**Screening crystals that contain hydrogen for a chosen density**

This part of the report searches 11 crystals that contain hydrogen for one with a density of 6.807 g/cm³, within 0.200 g/cm³, and the density of each candidate is calculated in turn with PBE in VASP.

Each candidate is listed below together with its mean atomic mass, which was known in advance.

| candidate | mean atomic mass (u) |
|---|---|
| Li2H (P4/mmm) | 5 |
| Tl3Ge2H (P6/mmm) | 127 |
| Zn4H (P-43m) | 53 |
| Na2Te2H (P4/mmm) | 60 |
| Ca2H5 (F222) | 12 |
| PtH2 (P6_3/mmc) | 66 |
| ZrH (rock salt) | 46 |
| SbH (P-3m1) | 61 |
| CoH3 (P6_3/mcm) | 15 |
| AlH5 (Cmmm) | 5 |
| Li3H8 (P3m1) | 3 |

Since earlier results for crystals that contain hydrogen show that a higher mean atomic mass generally comes with a higher density, this was used as a guide in the search.

The first calculation was done for ZrH, and the result is 6.282 g/cm³. Because the last result is too low, Na2Te2H was taken next, as its mean atomic mass of 60 u is higher, and the calculation gives 3.609 g/cm³. The value for Na2Te2H moved away from the target instead of toward it, so the mean atomic mass is not the whole story, and further candidates were tried. Because the last result is too low, Tl3Ge2H was taken next, as its mean atomic mass of 127 u is higher, and the calculation gives 6.791 g/cm³. This value is sufficiently close to the target, so this crystal is the one the search was aiming for.